The aim here is to identify, among 8 crystals that contain carbon, a crystal whose Young's modulus equals 195 GPa within 10 GPa. Candidates are calculated one after another with PBE in CP2K 2026.2.

For each candidate, the formation energy has been determined in earlier calculations. These values are collected below.

| candidate | structure | formation energy (eV/atom) |
|---|---|---|
| SiSnC2 | I-42d | 0.34 |
| Rb2PtC2 | P-3m1 | -0.11 |
| SiSnC2 | P3m1 | 0.50 |
| HfTaC2 | P4/mmm | -0.92 |
| GePb2C | P-4m2 | 1.03 |
| TaC | WC type | -0.30 |
| NbAlC2 | P4/mmm | -0.06 |
| Rb4PdPtC4 | C2/m | -0.04 |

Among crystals that contain carbon, a higher formation energy has in earlier results mostly gone together with a lower Young's modulus. The search draws on this tendency. The first candidate is Rb2PtC2, for which the Young's modulus comes out as 43 GPa. The result lies below the target. A candidate with a lower formation energy is therefore selected, namely HfTaC2, at -0.92 eV/atom, and its calculation yields 520 GPa. A straight line through the last two results places the target at a formation energy of about -0.37 eV/atom. Of the remaining candidates, TaC comes closest, with -0.30 eV/atom, and gives 360 GPa. The search concluded without a result after three runs. Taken together with the guiding criterion, the computed values indicate a formation energy between -0.30 eV/atom and -0.11 eV/atom for the sought crystal, but no untried candidate lies within that range. Of the crystals studied, Rb2PtC2 came nearest, with 43 GPa.